You vary the share of Se replaced by S for SnSe (rock salt) until its maximum zone-centre vibration frequency comes to 99 cm⁻¹ within 2 cm⁻¹. The calculations run in VASP with PBEsol. Only the settings 0, 25, 50, 75 and 100 % are available for runs.

The search begins at 75 %, which gives 107 cm⁻¹. That is too high, and one run does not show which way to go, so the second run uses 50 %. It gives 104 cm⁻¹. Drawing a straight line through the last two results puts the target near 8 %. The run at 0 %, the nearest setting, gives 90 cm⁻¹. A linear estimate from the last two runs points to about 32 %. You take the closest setting, 25 %, and get 96 cm⁻¹. The target of 99 cm⁻¹ lies between the results for 25 % and 50 %, which are neighbours among the available settings. Neither result falls within the tolerance, so the search ends without a match. The closest is 25 % with 96 cm⁻¹, and linear interpolation puts the target at about 34 %.

The following table gathers the runs described above, in the order in which they ran.

| share replaced (%) | max. vibration at Γ (cm⁻¹) |
|---|---|
| 75 | 107 |
| 50 | 104 |
| 0 | 90 |
| 25 | 96 |